Determination of the strain along [1-100] under uniaxial stress that sets the density of NbCo2 (P6_3/mmc)

Question: at which strain along [1-100] under uniaxial stress does the density of NbCo2 (P6_3/mmc) reach 9.52 g/cm³, within 0.01 g/cm³? Calculations with PBEsol in VASP are used to answer it. Runs are possible only at the following settings: 0, +0.8, +1.6 and +2.4 %.

At 0 %, the first calculation yields 9.58 g/cm³.

+0.8 % is chosen next because the value so far is too high and stretching a crystal usually lowers its density. It gives 9.55 g/cm³.

A straight line through the last two runs reaches the target at about +1.60 %. The nearest available setting is +1.6 %, which gives 9.51 g/cm³.

That lies within the tolerance, so no further run is needed. Total: three runs.